We looked for the strain along [001] under uniaxial stress that brings the band gap of ScGaO3 (Pnma) to 5.567 eV (tolerance 0.010 eV), calculating with r2SCANh in VASP. Relaxation of the structures had been done with PBE ahead of these runs. Only -1.5, -0.75, 0, +0.75 and +1.5 % can be used as settings for the runs.

We started at 0 %, which gives 5.667 eV. The value lies above the target, so a second point at -1.5 % was calculated to fix the direction. It gives 5.755 eV.

A straight line through the last two runs reaches the target at about +1.70 %. The nearest available setting is +1.5 %, which gives 5.563 eV. That is within the tolerance of the target, so the search stops here.